Using GPAW at the PBEsol level, we searched for the biaxial strain in the (0001) plane giving SiGe2Sn (R3m) a strain normal to the plane of 1.3 %, within 0.2 %. The settings open to us are limited to -3, -1.5, +1.5 and +3 %.

Starting at -3 %, we obtain 1.6 %. So far the result is too high, and a crystal that is stretched in a plane usually gets thinner across it. That points to +1.5 %, which gives -0.7 %. Between -3 % and +1.5 % the target must be crossed, so -1.5 % comes next. It gives 0.8 %. No available setting hits 1.3 % closely enough. It sits between the values for the neighbouring settings -3 % and -1.5 %, with -3 % the closer at 1.6 %. A linear estimate between the two reaches the target at about -2.4 %.